Using UPET with PET-OMAD-S, we search for the pressure that brings the lattice parameter a of SnSiO4 (Pmmm) to 2.9253 Å within 0.0020 Å. Calculations are available only at 0, 5, 10 and 20 GPa.

The first run, at 0 GPa, gives 2.9489 Å.

With the value too high, the next step follows from physics: pressure usually shortens the lattice parameters. Hence 10 GPa, giving 2.9261 Å.

With this result within tolerance, the search for 2.9253 Å ends.